In this section, the pressure was sought at which the lattice parameter c of SrCuO2 (Cmcm) reached 3.8310 Å to within 0.0060 Å. The runs were made with r2SCAN in VASP 6.6.1. Calculations could be performed at 0, 5, 10, 15 and 20 GPa, and at these settings alone.

A first run was made at 0 GPa. It gave 3.9298 Å. The value obtained so far was too high. Since pressure usually shortens the lattice parameters, the next run used 5 GPa, which gave 3.8855 Å. The last two runs, joined by a straight line, pointed to about 11.2 GPa. The next run was therefore made at 10 GPa, the nearest setting available, and gave 3.8527 Å. A linear estimate from the last two runs placed the target near 13.3 GPa. The run was made at the nearest available setting, 15 GPa, and gave 3.8269 Å. With this value inside the tolerance, the search was complete after four runs.